**Identification of a crystal with the required band gap among crystals of space group C2/c**

From 14 crystals of space group C2/c, a crystal with a band gap of 3.769 eV, within 0.200 eV, is to be found. Candidates are calculated singly with PBE in Quantum ESPRESSO 7.5.

For each candidate, the formation energy from previous calculations is shown in the table below.

| candidate | formation energy (eV/atom) |
|---|---|
| Li2HfO3 | -2.815 |
| Cu2Te | 0.147 |
| Zr2NbN3 | -1.511 |
| CdCoO3 | -0.905 |
| Cd2P3Cl | -0.388 |
| NaAlSi2O6 | -2.732 |
| ScTaO4 | -3.130 |
| TiSiGe | -0.466 |
| ScInN2 | -0.764 |
| SiC | 0.439 |
| Li4B2O5 | -2.284 |
| Cs3GaP2 | -0.405 |
| TaNbH2O6 | -2.194 |
| Sc2GaN3 | -1.227 |

For crystals of space group C2/c, earlier calculations indicate that the band gap is mostly smaller where the formation energy is higher. Candidates are selected with this in mind. First, NaAlSi2O6 is calculated. Its band gap is 5.262 eV. This is too high, so a crystal with a higher formation energy is taken next: TaNbH2O6, with -2.194 eV/atom. It gives 3.702 eV. This matches 3.769 eV within the tolerance, so the search is concluded with this crystal.